**Target volume per atom for NaCd (Pmmn): search over strain along [100] under uniaxial stress**

For NaCd (Pmmn), the strain along [100] under uniaxial stress giving a volume per atom of 24.198 Å³ within 0.030 Å³ is located by calculations with WC in SIESTA. Calculations are available only at the following settings: -2.4, -1.2, 0, +1.2 and +2.4 %.

At -2.4 %, the first run yields 23.521 Å³.

It is known that stretching a crystal usually gives it more volume. As the value was too low, the search moved to -1.2 %, and the result was 23.673 Å³.

A straight line through the last two runs reaches the target at about +2.9 %. The nearest available setting is +2.4 %, which gives 24.193 Å³.

This is within the tolerance, and the search was stopped after three runs.

The runs described above are given in the table below in chronological order.

\begin{tabular}{lr}
\hline
strain (\%) & volume per atom (Å³) \\
\hline
-2.4 & 23.521 \\
-1.2 & 23.673 \\
2.4 & 24.193 \\
\hline
\end{tabular}